The question addressed here is which of 12 silver-doped crystals has a change in volume per atom of -2.6 %, within 0.2 %. The change in volume per atom is calculated with r2SCAN in the unnamed plane-wave code for one candidate at a time.

Previous calculations supply the distance to the site's neighbours of all candidates considered here, which are listed in the following table.

| candidate | crystal structure | defect | mean distance to neighbours (Å) |
|---|---|---|---|
| MgSe | zinc blende | Ag-doped, cell of 54 atoms | 2.6357 |
| FePt3 | P4/mmm | Ag-doped, cell of 32 atoms | 2.7685 |
| Sn2Pb4Te5Se | P3m1 | Ag-doped, cell of 36 atoms | 3.1194 |
| Sr2Cu3O5 | Cmmm | Ag-doped, cell of 40 atoms | 2.1480 |
| MgPd2Pt5 | I4/mmm | Ag-doped, cell of 32 atoms | 2.8079 |
| Cd2SnSeS2 | I4mm | Ag-doped, cell of 30 atoms | 2.8107 |
| TiAu2 | I4/mmm | Ag-doped, cell of 27 atoms | 2.8323 |
| Ti | P6/mmm | Ag-doped, cell of 36 atoms | 2.9809 |
| BeSe | zinc blende | Ag-doped, cell of 54 atoms | 2.5019 |
| GaNiPdAs | Pmn2_1 | Ag-doped, cell of 32 atoms | 2.7250 |
| GeO2 | P4_12_12 | Ag-doped, cell of 24 atoms | 1.9579 |
| CuAu | P4/mmm | Ag-doped, cell of 32 atoms | 2.7507 |

Previous results for silver-doped crystals suggest an opposing trend: where the distance to the site's neighbours is larger, the change in volume per atom is mostly smaller, and the search draws on this.

For the first candidate, Ag-doped GeO2, the result is 5.1 %. The result is too high, so a candidate with a larger distance to the site's neighbours is needed, and Ag-doped Ti, at 2.9809 Å, gives -0.4 %. With the value too high, the next choice is Ag-doped Sn2Pb4Te5Se, which has a larger distance to the site's neighbours of 3.1194 Å and gives -2.6 %. Ag-doped Sn2Pb4Te5Se meets the target with -2.6 %, and the search ends after three runs.